Selection among crystals that contain manganese by Fermi velocity

Among 10 crystals that contain manganese, one with a Fermi velocity of 8.48 ×10⁵ m/s is sought. The tolerance is 0.20 ×10⁵ m/s. Calculations run one by one with SIESTA 5.4.2 and PBE. The crystal structures had been relaxed beforehand with PBEsol.

The table gives the known mean atomic mass for every candidate.

| candidate | structure | mean atomic mass (u) |
|---|---|---|
| MnPdSb | half-Heusler | 94 |
| Mn2GaRh | P4/mmm | 71 |
| MnSe | rock salt | 67 |
| LaMnZn2 | P4/mmm | 81 |
| MnInNi2 | Heusler | 72 |
| MnCo2Si | Heusler | 50 |
| MnFe2 | Fmmm | 56 |
| MnAu2 | I4/mmm | 150 |
| MnFe2Co | P3m1 | 56 |
| Mn2ZnNi | P4/mmm | 58 |

Among crystals that contain manganese, a higher mean atomic mass mostly goes with a higher Fermi velocity. This rule comes from earlier results. It is used to pick the next candidate.

For MnInNi2, the first candidate, the Fermi velocity is 4.74 ×10⁵ m/s.

The value is too low. The search moves to a higher mean atomic mass. For MnAu2, with 150 u, the result is 8.47 ×10⁵ m/s.

The crystal matches the target within the tolerance. No further candidates are needed.